### Which of the crystals that contain gallium has the wanted maximum zone-centre phonon frequency without LO shift?

The question here is which of 10 crystals that contain gallium reaches a maximum zone-centre phonon frequency without LO shift of 680.7 cm⁻¹, give or take 20.0 cm⁻¹. We calculated the maximum zone-centre phonon frequency without LO shift one candidate at a time, using revPBE in GPAW. For each candidate, the mean nearest-neighbour distance is known from previous calculations:

\begin{tabular}{lrr}
\hline
candidate & structure & mean nearest-neighbour distance (Å) \\
\hline
GaSb & zinc blende & 2.71 \\
GaBi & zinc blende & 2.81 \\
GaN & zinc blende & 2.00 \\
GaP & zinc blende & 2.41 \\
GaAs & zinc blende & 2.51 \\
GaAlP2 & P3m1 & 2.40 \\
GaInAs2 & P-4m2 & 2.58 \\
GaBP2 & P3m1 & 2.11 \\
GaAlN2 & P3m1 & 1.94 \\
CaGa2P2 & P6\_3/mmc & 2.57 \\
\hline
\end{tabular}

For crystals that contain gallium, a larger mean nearest-neighbour distance usually goes along with a lower maximum zone-centre phonon frequency without LO shift, based on earlier results. This helped us choose the next candidate.

The first candidate is GaBi, and its maximum zone-centre phonon frequency without LO shift comes out as 166.9 cm⁻¹. The result is too low. GaBP2, with a mean nearest-neighbour distance of 2.11 Å, is a candidate with a smaller mean nearest-neighbour distance, and it gives 688.7 cm⁻¹. This crystal fits the target of 680.7 cm⁻¹, and the search ends after two runs.